The band gap of crystals of three elements: looking for a match

The task is to find, among 11 crystals of three elements, one whose band gap equals 3.6 eV to within 0.2 eV. Candidates are calculated one after another with r2SCAN0, using VASP 6.6.1. The table below lists the candidates together with their mean nearest-neighbour distance, as obtained in earlier calculations.

| candidate | structure | mean nearest-neighbour distance (Å) |
|---|---|---|
| GaAgSe2 | P-4m2 | 2.475 |
| SrSiO3 | cubic perovskite | 1.969 |
| AgGaS2 | P-4m2 | 2.353 |
| CsNa2As | Heusler | 3.317 |
| ScAlN2 | P-4m2 | 1.962 |
| ScAl3N4 | P-43m | 1.925 |
| YGaN2 | R-3m | 2.242 |
| ScRhS | half-Heusler | 2.541 |
| GaInAs2 | P3m1 | 2.491 |
| CdHg2Se3 | Cmc2_1 | 2.647 |
| Hg2SeS | P-4m2 | 2.586 |

Earlier results for crystals of three elements show that those with a larger mean nearest-neighbour distance mostly have a smaller band gap, and this guides the choice among the candidates.

1. The first calculation, for Hg2SeS, yields 0.9 eV.
2. The last result lies below the target, which points to a crystal with a smaller mean nearest-neighbour distance. SrSiO3, at 1.969 Å, produces 6.3 eV.
3. Linear estimation gives a mean nearest-neighbour distance of about 2.277 Å for the target. Among the candidates left, YGaN2 lies nearest at 2.242 Å, and its result is 3.6 eV.

The result identifies this crystal as the one sought, which concludes the search.